The goal was to identify which of 11 crystals that contain oxygen has a minimum direct gap of 5.462 eV to within 0.200 eV. For this purpose, the minimum direct gap was calculated with PBEsol in Quantum ESPRESSO, one candidate after another. Values of the formation energy for all candidates are available from earlier calculations and are listed below.

```
candidate   structure  formation energy (eV/atom)
Sr2Ca2Sb2O       Imm2                     -1.6364
Ba2ZrO4        I4/mmm                     -3.1881
Mg6CdO7        I4/mmm                     -2.4801
SiO2         P6_3/mmc                     -2.8502
Na2LiN3O6        Imm2                     -0.9526
TlCuO            Cmcm                     -0.4514
BaMgSO            R3m                     -1.9474
Sr3ZrHf2O9      P-3m1                     -3.4072
Mg5Zn2O7         Immm                     -2.3839
Sr2VAlO6        Fm-3m                     -2.9585
HfSi2O6            C2                     -3.0218
```

For crystals that contain oxygen, a higher formation energy has mostly been found alongside a smaller minimum direct gap in earlier results, which informed the order in which candidates were examined.

1. The search started with Na2LiN3O6, whose minimum direct gap comes out as 2.290 eV.
2. This is below the target, so we turned to a crystal with a lower formation energy, namely SiO2 (-2.8502 eV/atom), which gives 5.539 eV.

This candidate is accordingly the crystal in question, which brought the search to an end.